Here's a search through 10 crystals of three elements for an electronic permittivity of 7.55 (tolerance 0.20). Each electronic permittivity is a PBEsol calculation in the unnamed plane-wave code, done one candidate at a time.

These are the band gap values from earlier calculations, one per candidate:

```
candidate,band gap (eV)
HfTi3O8 (C222),2.28
RbBrO3 (R3m),3.81
WSnO5 (Pmc2_1),1.33
Li2PtH6 (Fm-3m),2.54
PbTiO3 (R3m),2.16
Ca2SiO4 (I4/mmm),4.29
AlAgS2 (P3m1),1.79
Li3BiSe3 (R3c),2.04
Sr2Nb2O7 (C2/m),4.02
HfTiO4 (P2_1/m),3.54
```

Looking at earlier results for crystals of three elements, those with a larger band gap tend to have a lower electronic permittivity. I used that to pick candidates.

The first candidate is Sr2Nb2O7, and its electronic permittivity comes out at 3.47. Too low. Moving to a smaller band gap, the next candidate is AlAgS2 (1.79 eV), which gives 8.08. From the last two results, a linear estimate gives a band gap of about 2.05 eV. Of the remaining crystals, Li3BiSe3 is nearest with 2.04 eV. Its result is 7.47. It's within the tolerance, so this is the one. Total: three runs.